GaAlN2 (P3m1): band gap controlled by strain along [0001] under uniaxial stress

To locate the strain along [0001] under uniaxial stress that brings the band gap of GaAlN2 (P3m1) to 2.547 eV (tolerance 0.010 eV), we carried out a series of PBEsol calculations with FLEUR. Calculations are available only at the following settings: 0, +1, +2 and +3 %.

The first run, at 0 %, gives 2.835 eV. A value above the target at the limiting setting restricted the search to the settings on the opposite side. Accordingly, +1 % was chosen for the second run, and it gave 2.744 eV. The straight line through the last two points meets the target at roughly +3.2 %. We therefore ran +3 %, the nearest available setting, and obtained 2.541 eV. The tolerance is thus satisfied, and the search terminates after three runs.